Which of 11 crystals of two elements has a bulk modulus of 240.9 GPa, within 7.0 GPa? This is answered by calculating the bulk modulus of one candidate at a time, with revPBE in SIESTA.

The following table collects the mean nearest-neighbour distance of the candidates, as found in earlier calculations.

```
candidate,mean nearest-neighbour distance (Å)
TiC (rock salt),2.1778
InPt3 (Cu3Au type),2.8837
MnPt3 (Cu3Au type),2.7933
Li3Hg (Fm-3m),2.8026
MoSb (CsCl type),2.9103
TaC (NiAs type),2.2870
ZnO (zinc blende),2.0121
HfC (rock salt),2.3373
ZrC (rock salt),2.3640
NbC (rock salt),2.2503
Al2Rh (P4/mmm),2.5667
```

Within crystals of two elements, previous results show an opposite trend between the two properties: as the mean nearest-neighbour distance increases, the bulk modulus mostly decreases. The next candidate is chosen with this in mind. The search begins with ZrC, which gives 217.0 GPa. Too low, so the next choice is TaC, whose mean nearest-neighbour distance is smaller (2.2870 Å). The result is 296.1 GPa. A linear estimate from the last two results places the target near a mean nearest-neighbour distance of 2.3407 Å. The closest remaining candidate is HfC, at 2.3373 Å. It gives 237.6 GPa. The search stops here, since this crystal is the one that was looked for.